Target: density of MgAg (CsCl type) equal to 6.05 g/cm³, within 0.01 g/cm³. The biaxial strain in the (111) plane needed is found from PBEsol calculations in VASP 6.6.1. Calculations can be carried out at -1.5, -0.75, 0, +0.75 and +1.5 % and at no other settings.

The search begins at +0.75 %, which gives 6.13 g/cm³. Result so far: too high. It is known that stretching a crystal usually lowers its density. Accordingly, +1.5 % was run next and gave 6.05 g/cm³. The result lies within the tolerance of the target, so the search was ended after two runs.